The band gap of films that contain gallium and a search for a set value

Which of 11 films that contain gallium has a band gap of 0.993 eV, within 0.040 eV? The band gap is calculated with r2SCAN in the unnamed code, one candidate at a time.

Earlier calculations give the mean nearest-neighbour distance of each candidate:

```
candidate             crystal structure                     film  mean nearest-neighbour distance (Å)
GaCuO2(11-20)                      R-3m                    8.9 Å                               1.8625
GaIn2P3(11-20)                     P3m1                    6.1 Å                               2.4337
GaIn5N6(10-10)                     P31m                    5.2 Å                               2.0352
AlGa2InSb4(11-20)                   R3m                    4.4 Å                               2.6345
Zn5Ga5Cu3Au2Ir5(100)                  –  10 Å, Au at the surface                               2.5661
Th2Ga(100)                       I4/mcm                   11.2 Å                               3.0627
CaAlGa(10-10)                         –   8 Å, Al at the surface                               2.8252
Ga3Pt2(0001)                      P-3m1                   10.5 Å                               2.5561
Al2Ga3InSb6(010)                     Cm                   13.1 Å                               2.6654
GaAlSb2(110)                      I-42d                   17.4 Å                               2.6519
ScGaCu2O4(11-20)                  P-3m1                    4.6 Å                               1.8507
```

Guide for the search: in earlier results for films that contain gallium, a larger mean nearest-neighbour distance mostly came with a smaller band gap.

1. We start with GaIn5N6(10-10) and obtain 0.479 eV.
2. Below the target: the next choice is ScGaCu2O4(11-20), with a smaller mean nearest-neighbour distance of 1.8507 Å, giving 1.052 eV.
3. From a straight line through the two latest results, the target lies at a mean nearest-neighbour distance of roughly 1.8697 Å. We take GaCuO2(11-20), with 1.8625 Å, and obtain 0.985 eV.

This crystal is the one sought, and the search ends.